Progress on a search of crystals of space group C2/c by band gap

Which of the 13 crystals of space group C2/c reaches a band gap of 4.01 eV, within 0.20 eV? We answer this by calculating candidates one at a time with r2SCAN in the unnamed plane-wave code. Below are the values of volume per atom for all candidates, as obtained in earlier calculations.

```
candidate	volume per atom (Å³)
TiO2	16.12
Ag2Au	17.35
FeSO4F	11.86
SiSn	24.57
BaSe2	33.72
Ga2GeO5	11.03
LaTaO4	13.82
LaNbS4	23.63
LuBiO4	12.72
SiGe	19.61
CaMgSi2O6	10.99
Sr2InPd2	25.69
Mg3Al2N4	10.78
```

For crystals of space group C2/c, previous results suggest that the volume per atom and the band gap tend to move in opposite directions: a larger volume per atom mostly means a smaller band gap. The search makes use of this.

For the first candidate, SiSn, the result is 0.00 eV. That is too low, so the next candidate should have a smaller volume per atom. We chose CaMgSi2O6, whose volume per atom is 10.99 Å³, and it gives 5.96 eV. A linear estimate from the two most recent results gives a volume per atom of about 15.43 Å³. The nearest remaining crystal is TiO2, with 16.12 Å³, and it gives 4.04 eV. This is within the tolerance, so this crystal is the one sought.